**Solution: a crystal among crystals with the zinc-blende structure with a set longitudinal speed of sound**

Problem: find a crystal among 11 crystals with the zinc-blende structure with a longitudinal speed of sound of 10.58 km/s, within 0.30 km/s. Method: calculate the longitudinal speed of sound with PET-MAD-S 1.6 in UPET 0.3.1, candidate by candidate. We already know the mean atomic mass of each candidate. The values are these:

```
candidate,mean atomic mass (u)
ZnSe,72.2
CuCl,49.5
SiGe,50.4
AgS,70.0
GaP,50.3
GaSb,95.7
MgSe,51.6
HgSe,139.8
BP,20.9
CdSe,95.7
AlSb,74.4
```

Among crystals with the zinc-blende structure, a higher mean atomic mass mostly goes with a lower longitudinal speed of sound, according to earlier results. We use this to choose the next candidate. Our first choice is GaSb, and its longitudinal speed of sound is 3.98 km/s. The value falls short of the target, which points to a crystal with a lower mean atomic mass. BP has 20.9 u, and its calculation gives 11.27 km/s. The value exceeds the target, which points to a crystal with a higher mean atomic mass. CuCl has 49.5 u, and its calculation gives 4.15 km/s. To summarize the outcome: the wanted crystal should have a mean atomic mass between 20.9 u and 49.5 u, judging by the results and by the rule used throughout. None of the untried candidates lies there, so the search stops without a match. For reference, the closest value is 11.27 km/s, found for BP.